Strain along [001] under uniaxial stress as a means of setting the band gap of SnPb4Te4Se (Imm2)

The aim is to identify the strain along [001] under uniaxial stress for which SnPb4Te4Se (Imm2) exhibits a band gap of 0.39 eV within 0.02 eV. The calculations employ PBE as implemented in VASP. In the present work, only the settings -1.2, 0, +1.2 and +2.4 % were accessible to calculation.

The first run, at −1.2 %, gives 0.35 eV.

A result that is too low at the outermost setting leaves only one direction open. The subsequent run therefore used +1.2 %, for which the value was 0.47 eV.

A linear estimate from the last two runs gives about −0.4 %. The nearest setting that can be used is 0 %, yielding 0.45 eV.

Although −1.2 % and 0 % are neighbouring settings whose results enclose the target of 0.39 eV, both remain outside the tolerance. The search therefore ends without a match. The closest result, 0.35 eV, belongs to −1.2 %, and interpolation suggests that the target would be reached at about −0.7 %.